At which biaxial strain in the (001) plane does the strain normal to the plane of YNiSb (half-Heusler) reach 0.80 %, within 0.07 %? PET-MAD-S 1.6 calculations in UPET 0.3.1 answer this. The entries for this crystal cover -1.6, -0.8, +0.8 and +1.6 % and no other settings.

At +0.8 %, the starting point, the result is -0.34 %. So far the value is too low. It is known that a crystal that is stretched in a plane usually gets thinner across it. Accordingly -1.6 % is tried next and yields 0.78 %. The setting -1.6 % meets the target, giving 0.78 %.